At what share of Al replaced by B does the bulk modulus of AlN (wurtzite) reach 202.9 GPa, within 8.0 GPa? To be settled by PBEsol calculations in VASP. Calculations are limited to the settings 0, 16.7, 66.7, 83.3 and 100 %.

First run at 83.3 %: 340.8 GPa. That is above the target. With only one point the direction is unclear, so a second run at 100 %, giving 387.4 GPa.

The last two runs, joined by a straight line, meet the target at roughly 34 %. Using 16.7 %, the nearest available, gives 221.9 GPa. Drawing a straight line through the last two points puts the target near 7 %. The closest setting on offer is 0 %. Result: 202.2 GPa. That meets the target of 202.9 GPa within tolerance. No further runs needed.